Calculations with the unnamed plane-wave code at the r2SCAN level are employed to determine the thickness of a film with (100) faces at which the work function of TiNiGe2 (Pmn2_1) equals 4.554 eV within 0.010 eV. Because runs can be performed only at 3.9, 5.8, 7.7 and 9.7 Å, the discussion that follows is confined to these settings.

The opening run is made at 7.7 Å and returns 4.419 eV. The first value undershoots, and to learn which way to proceed a run at 9.7 Å is added, which gives 4.358 eV. As the previous step moved away from the target, the search turns to the opposite side, at 5.8 Å, where the result is 4.555 eV. Since this meets the target of 4.554 eV within the tolerance, the search ended here, having required three runs in all.